Runs with PBEsol in VASP 6.6.1 determine at which biaxial strain in the (11-20) plane the volume per atom of W2MoN3 (P-62c) equals 10.17 Å³, within 0.02 Å³. Our setup supports runs at -1, 0, +1 and +2 % only.

A first run at 0 % returns 10.04 Å³.

The current result is too low, and stretching a crystal usually gives it more volume. The next run therefore uses +1 % and yields 10.17 Å³.

The result matches the target of 10.17 Å³ within the tolerance, and the search stops after two runs.